## Finding the pressure that gives NbN (wurtzite) a chosen density

The task: find the pressure at which NbN (wurtzite) has a density of 6.907 g/cm³, to within 0.010 g/cm³. We compute with PBEsol in Quantum ESPRESSO. Runs are possible at 0, 3, 6 and 9 GPa, and at no other setting.

A first run at 3 GPa returns 6.990 g/cm³. The current result is too high. We use the fact that pressure raises the density and choose 0 GPa as the next setting. This run gives 6.902 g/cm³. With this run the target 6.907 g/cm³ is met within the tolerance. The search is complete after two runs. Interpolation between the runs puts exactly 6.907 g/cm³ at about 0.17 GPa.